Which biaxial strain in the (111) plane brings the density of FeO (rock salt) to 6.210 g/cm³, within 0.005 g/cm³, can be answered with PBEsol calculations in VASP, and that is what was done here. Runs are only possible at 0, +0.8, +1.6 and +2.4 %, so the answer has to come from one of those settings.

The search begins at 0 %, which gives 6.221 g/cm³. The value so far is too high, and since stretching a crystal usually lowers its density, the next setting to try is +0.8 %, which gives 6.194 g/cm³. The search ends without a match. Between 0 % and +0.8 %, two adjacent settings, the result passes through 6.210 g/cm³, but neither falls within the tolerance. The nearer of the two is 0 %, giving 6.221 g/cm³, and a linear estimate places the target near +0.33 %.